Tuning the mean nearest-neighbour distance of TiSiO4 (P2) through the share of Ti replaced by Hf

I wanted to find the share of Ti replaced by Hf at which TiSiO4 (P2) has a mean nearest-neighbour distance of 1.717 Å (tolerance 0.002 Å), so I ran MACE 0.3.16 with MACE-MPA-0 at several settings. I can't choose the setting freely. The runs can be done at 0, 33.3, 66.7 and 100 % and at no other values.

The first calculation was at 0 %. It came out at 1.684 Å. The value from my first run was too low, and that run had used the last setting available in that direction. That left one side only, so I tried 66.7 % and got 1.697 Å. I was heading the right way but hadn't reached the target, so I tried 100 % next. The result was 1.717 Å. This meets the target of 1.717 Å within the tolerance, and I ended the search after three runs.